SrMn2As2 (P-3m1): search over biaxial strain in the (0001) plane for a target strain normal to the plane

Goal: a strain normal to the plane of −0.588 % (within 0.080 %) for SrMn2As2 (P-3m1), to be reached by adjusting the biaxial strain in the (0001) plane. All runs used PBE in GPAW 26.7.0. The runs were limited to -1.6, -0.8, +0.8 and +1.6 %. No other settings were possible.

Run 1 was made at +0.8 % and gave −0.407 %. So far the result was too high. It is known that a crystal that is stretched in a plane usually gets thinner across it. On that basis +1.6 % was chosen next. It gave −0.829 %. Between the neighbouring settings +0.8 % and +1.6 % the result crossed the target, −0.588 %, but neither run landed within the tolerance. Best result: +0.8 %, giving −0.407 %. A straight-line estimate placed the target near +1.14 %.